Matching a target electron affinity within films with (010) faces that contain phosphorus

Among 12 films with (010) faces that contain phosphorus, one with an electron affinity of 3.99 eV is sought. The tolerance is 0.02 eV. Calculations use PBEsol in GPAW 26.7.0 and cover one candidate per run. Earlier calculations give the band gap for every candidate. The table lists them.

| candidate | crystal structure | film | band gap (eV) |
|---|---|---|---|
| Al5InP6(010) | Cm | 11.7 Å | 1.145 |
| Al6As5P(010) | Cm | 6.0 Å | 0.290 |
| Al4As3P(010) | Cm | 4.0 Å | 2.005 |
| In4AsP3(010) | Cm | 10.5 Å | 1.179 |
| Al4AsP3(010) | Cm | 7.8 Å | 1.219 |
| Cd2AsP(010) | – | 8 Å, P at the surface | 0.646 |
| Al6Sb3As2P(010) | Cm | 12.5 Å | 0.606 |
| Ga3InP4(010) | Cm | 7.8 Å | 1.237 |
| Si2P2S(010) | Cmc2_1 | 12.5 Å | 1.211 |
| MgSiP2(010) | Pna2_1 | 12.1 Å | 1.640 |
| In3SbAsP(010) | Imm2 | 8.7 Å | 0.649 |
| Al6Sb3AsP2(010) | Cm | 18.6 Å | 0.350 |

Guide for the search: earlier results for films with (010) faces that contain phosphorus. In these, the electron affinity is mostly smaller where the band gap is larger.

Run 1: Al4AsP3(010). Result: 4.46 eV. Too high. The next pick is Al4As3P(010), whose band gap is larger, at 2.005 eV. It gives 3.80 eV. The target should lie near a band gap of 1.779 eV, by a straight line through the last two results. MgSiP2(010) has 1.640 eV, the nearest value left. The calculation gives 3.99 eV. This crystal matches the target of 3.99 eV. The search is complete after three runs.